## Tuning the shortest interatomic distance of BeS (rock salt) by pressure

We searched for the pressure that brought the shortest interatomic distance of BeS (rock salt) to 2.303 Å, to within 0.002 Å, using PBE calculations in the unnamed plane-wave code. Only a fixed set of settings was available for the simulations: -2, -1, 0, 0.3, 0.7, 1.5, 3, 5, 7.5 and 10 GPa.

The initial run was made at 0 GPa and gave 2.315 Å. With the current value too high, the search drew on a basic fact: pressure usually brings the atoms closer together. Following it, the next run was made at 3 GPa and gave 2.294 Å.

A linear estimate from the last two runs put the target near 1.71 GPa, so the run was made at 1.5 GPa, the closest setting available. It gave 2.304 Å. The value was within the tolerance of the target, which ended the search after three runs.